Which strain along [110] under uniaxial stress gives Cr4AlCuSe8 (F-43m) the volume per atom we want?

The goal is to find the strain along [110] under uniaxial stress that brings the volume per atom of Cr4AlCuSe8 (F-43m) to 19.910 Å³, with a tolerance of 0.010 Å³. Each run is a PBEsol calculation in GPAW. The available runs cover -2, -1, 0, +1 and +2 %, and no other settings.

The first run, at -1 %, gives 19.832 Å³. So far the value is too low. Since stretching a crystal usually gives it more volume, the next run uses 0 %, which gives 19.905 Å³. This is within the tolerance, so the search ends here.